# A search among crystals that contain yttrium for a given density of states near the Fermi level

The search covers 17 crystals that contain yttrium, with a density of states near the Fermi level of 1.356 states/eV per atom, within 0.050 states/eV per atom, as the aim. One candidate at a time is calculated with PBE in GPAW 26.7.0. The crystal structures had been relaxed beforehand with PBEsol. Already known for each candidate is the mean atomic mass, listed as follows.

| candidate | structure | mean atomic mass (u) |
|---|---|---|
| BaYMnCuO5 | P4mm | 47.19 |
| Y6ZnInC2 | P4/mmm | 73.77 |
| YAg2P2 | I4/mmm | 73.32 |
| YPd2Si2 | I4/mmm | 71.58 |
| BaYFeCuO5 | P4mm | 47.29 |
| YRu3Si2 | P6/mmm | 74.71 |
| YSc2N3 | I4/mmm | 36.81 |
| YSc2N3 | P-3m1 | 36.81 |
| Y2AlFe2Sb | Amm2 | 73.04 |
| Y2TeSe | R-3m | 96.10 |
| YCo5 | P6/mmm | 63.93 |
| BaY2Zr | P-6m2 | 101.59 |
| Y2MgGe2 | P4/mbm | 69.48 |
| YCoS3 | cubic perovskite | 48.80 |
| YFeNiSi2 | I-4m2 | 51.92 |
| YGaTe2H2 | Pmm2 | 69.31 |
| YH3 | Fm-3m | 22.98 |

For crystals that contain yttrium, earlier results show that a higher mean atomic mass mostly goes with a higher density of states near the Fermi level, and this guides the choice. Starting with Y2AlFe2Sb, the result is 0.968 states/eV per atom. Since the result is too low, BaY2Zr is taken next, with its higher mean atomic mass of 101.59 u. It gives 1.334 states/eV per atom. With this value inside the tolerance, the search is complete after two runs.